Calculations with MACE-MPA-0 in MACE determine the biaxial strain in the (001) plane at which the mean nearest-neighbour distance of CoNi2Cu (P4mm) comes to 2.45 Å, within 0.01 Å. The accessible settings are limited to -3, -2, -1 and 0 %.

The first run, at -3 %, gives 2.42 Å.

The current value is too low. It is known that stretching a crystal usually moves its atoms apart, so the search moves to -1 % and obtains 2.47 Å.

A straight line through the last two runs reaches the target at about -1.8 %. The nearest available setting, -2 %, gives 2.45 Å.

The result is within the tolerance, so the search stops here, after three runs.